# Searching over the strain along [010] under uniaxial stress for a wanted density of Si4GeC5 (Cm)

The density of Si4GeC5 (Cm) depends on the strain along [010] under uniaxial stress. We look for the strain along [010] under uniaxial stress that gives 3.78 g/cm³, within 0.01 g/cm³. For this we run PBE calculations in GPAW 26.7.0. Settings in between cannot be run. The allowed settings are -1.5, 0, +1.5 and +3 %.

A first run at +1.5 % gives 3.70 g/cm³. The result so far is too low. We know that stretching a crystal usually lowers its density. So the next run uses -1.5 %. It gives 3.78 g/cm³. The tolerance is met. The search took two runs in total.